My question here is which of 8 crystals of three elements reaches a transverse speed of sound of 1.5 km/s, with a tolerance of 0.1 km/s. I answered it by calculating candidates one after another with SCAN in GPAW.

Earlier calculations provide the mean nearest-neighbour distance of every candidate, and I collect them here.

\begin{tabular}{lr}
\hline
candidate & mean nearest-neighbour distance (Å) \\
\hline
HfNiSi (half-Heusler) & 2.480 \\
CaLiH3 (cubic perovskite) & 1.952 \\
Na3AuO (Pm-3m) & 2.453 \\
ZnBeS2 (P-4m2) & 2.182 \\
HfNiGe (half-Heusler) & 2.503 \\
Rb3AuO (Pm-3m) & 2.976 \\
ZrPtGe (half-Heusler) & 2.648 \\
Li3AuO (Pm-3m) & 2.133 \\
\hline
\end{tabular}

To choose among the candidates, I rely on a trend seen in earlier results for crystals of three elements: where the mean nearest-neighbour distance is larger, the transverse speed of sound is mostly lower. I began with ZrPtGe, for which the transverse speed of sound comes out as 2.7 km/s. The result is above the target. Moving to a larger mean nearest-neighbour distance, I took Rb3AuO, at 2.976 Å, which gives 1.5 km/s. With this, I have found the crystal sought. The search took two runs.